### Adjusting the strain along [001] under uniaxial stress to reach a target mean nearest-neighbour distance in TaNb3Bi2As2 (Pmm2)

In this example, the strain along [001] under uniaxial stress is sought at which the mean nearest-neighbour distance of TaNb3Bi2As2 (Pmm2) reaches 2.715 Å, within 0.001 Å. The question is answered by calculations with WC in SIESTA. Runs are restricted to a fixed set of settings, namely 0, +1.5, +3 and +4.5 %.

At +3 %, the first run gives 2.712 Å. So far the result is too low. It is known that stretching a crystal usually moves its atoms apart. Accordingly, +4.5 % is tried next, and 2.715 Å is obtained. The result is close enough to the target, 2.715 Å, and no further runs are needed. In total, two runs were made.